## Finding a crystal with a set minimum direct gap among crystals that contain aluminium

The task is to find, among 8 crystals that contain aluminium, a crystal whose minimum direct gap is 4.012 eV to within 0.100 eV. Each candidate is calculated separately using VASP with r2SCAN. I did not relax the structures in this step. They come from an earlier relaxation with PBEsol.

The following table lists the known mean atomic mass for each candidate.

| candidate | mean atomic mass (u) |
|---|---|
| Al2GaInP4 (Cm) | 45.3 |
| Sc2AlGaO6 (R3) | 28.3 |
| AlInSbAs (Pmm2) | 84.6 |
| AlBN2 (R-3m) | 16.5 |
| YAl2GaN4 (Pmm2) | 33.6 |
| ZrAl2PbO6 (P4/mmm) | 44.8 |
| ScAlN2 (C2/m) | 25.0 |
| GaAl3As4 (Amm2) | 56.3 |

Earlier results for crystals that contain aluminium indicate that the minimum direct gap tends to be smaller when the mean atomic mass is higher, so I chose candidates with this in mind. The first candidate is ZrAl2PbO6, with a minimum direct gap of 3.052 eV. The value is below the target. I therefore chose YAl2GaN4, with its lower mean atomic mass of 33.6 u, and got 1.214 eV. The result for YAl2GaN4 moved away from the target, against the rule of thumb, so the mean atomic mass is not all that counts. I continue the search. Since the result is too low, I moved to AlBN2, whose mean atomic mass is lower at 16.5 u. The result is 3.951 eV. This is the crystal I was looking for, so the search ends after three runs.